**On finding a specified longitudinal speed of sound among crystals of space group R3m that contain phosphorus**

Calculations with PET-MAD-S 1.6+D3(BJ) in UPET are used to find, among 11 crystals of space group R3m that contain phosphorus, one with a longitudinal speed of sound of 7.24 km/s within 0.10 km/s. Each calculation treats a single candidate.

The following table lists the candidates together with their mean nearest-neighbour distance, taken from earlier calculations.

<table>
<tr><th>candidate</th><th>mean nearest-neighbour distance (Å)</th></tr>
<tr><td>In5As3P2</td><td>2.577</td></tr>
<tr><td>Ga3In2As4P</td><td>2.450</td></tr>
<tr><td>Al3GaAs3P</td><td>2.413</td></tr>
<tr><td>Al2AsP</td><td>2.384</td></tr>
<tr><td>Al4GaAsP4</td><td>2.364</td></tr>
<tr><td>In2SbP</td><td>2.631</td></tr>
<tr><td>GaBP2</td><td>2.065</td></tr>
<tr><td>Al7Sb4P3</td><td>2.480</td></tr>
<tr><td>B7Sb4P3</td><td>2.067</td></tr>
<tr><td>AlGa4P5</td><td>2.348</td></tr>
<tr><td>Al5Sb2P3</td><td>2.435</td></tr>
</table>

Earlier results for crystals of space group R3m that contain phosphorus show that those with a larger mean nearest-neighbour distance mostly have a lower longitudinal speed of sound. This guides the choice of the next candidate.

The first candidate is In2SbP, whose longitudinal speed of sound comes out as 3.99 km/s.

This is too low, so a crystal with a smaller mean nearest-neighbour distance is taken next: B7Sb4P3, with a mean nearest-neighbour distance of 2.067 Å. It gives 7.27 km/s.

This crystal is therefore the one sought, and the search ends.